CdTe (wurtzite): finding the thickness of a film with (11-20) faces that gives the wanted electron affinity

Here we look for a thickness of a film with (11-20) faces that brings the electron affinity of CdTe (wurtzite) to 3.62 eV. The tolerance is 0.02 eV. The runs use r2SCAN in VASP. Pick from 6.9, 9.2, 11.5 and 13.8 Å. Those are the only settings we can run.

The first run, at 11.5 Å, gives 3.71 eV. This is above the target. One point alone shows no direction, so we add a run at 6.9 Å. It gives 3.49 eV. The target is somewhere between the runs at 6.9 Å and 11.5 Å. We pick 9.2 Å from that range. The result is 3.62 eV. That falls within the tolerance. We are done after three runs.